# Finding the biaxial strain in the (11-20) plane at which ZnHgTeSe (P3m1) has a desired maximum zone-centre phonon frequency without LO shift

The aim was to find the biaxial strain in the (11-20) plane at which ZnHgTeSe (P3m1) attained a maximum zone-centre phonon frequency without LO shift of 196.1 cm⁻¹ within 1.0 cm⁻¹. Calculations were performed with PBEsol in VASP. Only the settings -1.5, 0, +1.5 and +3 % were available for the calculations.

We started at +3 % and obtained 188.7 cm⁻¹. With the first result too low at an end of the available range, all remaining candidates lay on a single side. +1.5 % was tried next and gave 196.7 cm⁻¹. With this value within the tolerance, the search ended.